The maximum zone-centre phonon frequency without LO shift of MgCd2HgS4 (I-42m) should come to 349.4 cm⁻¹, within 0.6 cm⁻¹. I searched for the biaxial strain in the (001) plane that does this, using r2SCAN in the unnamed code. The calculations can only be done at -1, -0.5, 0, +0.5 and +1 %, so those are the values to pick from.

The starting point was 0 %, which gave 344.5 cm⁻¹. That was below the target, and one run can't show the direction. A second run at -1 % gave 350.5 cm⁻¹. The target lies between the results at -1 % and 0 %. So I tried -0.5 %, which lies between them. It gave 347.5 cm⁻¹. -1 % and -0.5 % are neighbours among the settings. The target of 349.4 cm⁻¹ lies between their results, but neither is within the tolerance. The closest is -1 %, with 350.5 cm⁻¹. A straight line between the two reaches the target at about -0.82 %.